This section determines the biaxial strain in the (0001) plane at which KScO2 (R-3m) attains a density of 3.450 g/cm³, with a tolerance of 0.009 g/cm³. All runs use MACE-MPA-0 in MACE 0.3.16. Calculations can be run only at the settings -1.6, -0.8, 0, +0.8 and +1.6 %.

At 0 %, the calculation yields 3.405 g/cm³. The current value is too low. Since stretching a crystal usually lowers its density, the setting should move accordingly. The next run uses -1.6 %. Its value is 3.494 g/cm³. By a linear estimate, the target lies at about -0.81 %. The closest setting we can use is -0.8 %, which gives 3.449 g/cm³. The result falls within the tolerance around the target. The search is complete after three runs.